## Search among crystals that contain zinc for a wanted band gap

This search went through 10 crystals that contain zinc to find one with a band gap of 0.407 eV, within 0.070 eV, with the band gap obtained for each candidate in turn from PBEsol calculations in GPAW. The geometries came from an earlier relaxation with PBE. The following table lists the mean atomic mass, already known for each candidate.

```
candidate        structure  mean atomic mass (u)
K2ZrZnO4             F-43m                 37.35
Zn3Hg2Te2Se2S           Cm                104.25
Zn2Cd2SeS3            Fmm2                 66.34
Zn3In                 Pmm2                 77.74
Zn4SeS3               P3m1                 54.58
ZnO            zinc blende                 40.69
Mg3ZnO4               Cmmm                 25.29
Zn2TeSe               P3m1                 84.33
Zn2HgAsP              P4mm                 87.45
ZnPb2Te2Se           P-3m1                135.66
```

The choice of the next candidate followed earlier results for crystals that contain zinc, in which a higher mean atomic mass was mostly accompanied by a smaller band gap.

The first candidate was Zn4SeS3, whose band gap came out at 1.304 eV.

That was too high, so a crystal with a higher mean atomic mass came next: Zn2TeSe, whose mean atomic mass was 84.33 u. It gave 0.359 eV.

This was the crystal in question, found after two runs.